**Matching a chosen density within crystals with the rock-salt structure**

We are looking for a crystal with a density of 5.597 g/cm³, give or take 0.200 g/cm³, among 10 crystals with the rock-salt structure. Each candidate is calculated in turn with B3LYP, using VASP 6.6.1. The mean atomic mass is available for all the candidates, as follows.

```json
[
  {"candidate": "PbSe", "mean atomic mass (u)": 143.09},
  {"candidate": "BeTe", "mean atomic mass (u)": 68.31},
  {"candidate": "PbS", "mean atomic mass (u)": 119.63},
  {"candidate": "MnO", "mean atomic mass (u)": 35.47},
  {"candidate": "LiCl", "mean atomic mass (u)": 21.20},
  {"candidate": "CdSe", "mean atomic mass (u)": 95.69},
  {"candidate": "PbTe", "mean atomic mass (u)": 167.40},
  {"candidate": "ScS", "mean atomic mass (u)": 38.51},
  {"candidate": "AlN", "mean atomic mass (u)": 20.49},
  {"candidate": "InP", "mean atomic mass (u)": 72.90}
]
```

The choice is steered by earlier results for crystals with the rock-salt structure, in which mean atomic mass and density mostly rise together, a higher mean atomic mass going with a higher density. We begin with PbSe. Its density is calculated as 7.628 g/cm³. That is too high, so a crystal with a lower mean atomic mass is next: CdSe, whose mean atomic mass is 95.69 u. It gives 6.486 g/cm³. A straight line through the last two results puts the target at a mean atomic mass of about 58.79 u. Of those left, BeTe (68.31 u) is nearest, and it gives 5.632 g/cm³. That is the one. Three runs in all.